This search looks for the pressure that gives Zr (hcp) a lattice parameter a of 3.13 Å ± 0.01 Å. The runs are made with PET-OMAD-S in UPET 0.3.1. Results can be obtained at 0, 2, 4 and 6 GPa only.

The search starts at 0 GPa. The result is 3.19 Å. So far the value is too high. It is known that pressure usually shortens the lattice parameters. This points to 2 GPa as the next setting. The result is 3.16 Å. The linear estimate from the last two runs is about 4.0 GPa. The next run uses the nearest available setting, 4 GPa, and gives 3.13 Å. With 3.13 Å at 4 GPa, the target of 3.13 Å is met.